## Selecting among crystals with the Heusler structure by elastic constant C44

Which of the 12 crystals with the Heusler structure has an elastic constant C44 of 31 GPa? A result within 2 GPa is accepted, and the elastic constant C44 is obtained for each candidate separately from PBEsol calculations in VASP.

The table below lists the mean nearest-neighbour distance of the candidates, taken from earlier calculations.

```
candidate,mean nearest-neighbour distance (Å)
ScInCu2,2.737
VNi2Sn,2.582
MnCo2Ge,2.448
LiAl2Ir,2.596
TmInAu2,2.978
HfInPd2,2.814
TiGaNi2,2.515
ZrInAu2,2.909
ScAlCu2,2.656
LiZnCu2,2.501
VGaNi2,2.479
ScGaCu2,2.642
```

The selection is guided by earlier results for crystals with the Heusler structure, in which a larger mean nearest-neighbour distance mostly accompanies a lower elastic constant C44. The first candidate is ScGaCu2, and its elastic constant C44 is found to be 65 GPa. The value lies above the target. A candidate with a larger mean nearest-neighbour distance is therefore needed, and HfInPd2, with 2.814 Å, is calculated, giving 75 GPa. The result for HfInPd2 has moved away from the target, contrary to the rule of thumb, so the mean nearest-neighbour distance is evidently not all that matters. The search is nevertheless continued. Since the result exceeds the target, the next candidate should have a larger mean nearest-neighbour distance. TmInAu2 is chosen (2.978 Å), and 32 GPa is obtained. The target of 31 GPa is met by TmInAu2, for which 32 GPa is obtained. In all, three runs were needed.